Finding the pressure that gives Pb5SeS4 (I4/mmm) a chosen lattice parameter c

The aim here is a lattice parameter c of 29.042 Å for Pb5SeS4 (I4/mmm), to within 0.040 Å, by adjusting the pressure. Each trial is a calculation with LDA in VASP. It helps to keep in mind that the calculations cover just 0, 1.5, 3, 4.5 and 6 GPa, and nothing beyond these settings.

At 0 GPa, the starting point, the result is 29.453 Å. With the current result too high, physics offers a clear hint: pressure usually shortens the lattice parameters. Following that hint, the search moves to 1.5 GPa, which gives 29.224 Å. A linear estimate from the last two runs puts the target near 2.7 GPa. The nearest setting we can use is 3 GPa, and it yields 29.028 Å. That result lies within the tolerance, and the search ends here, after three runs.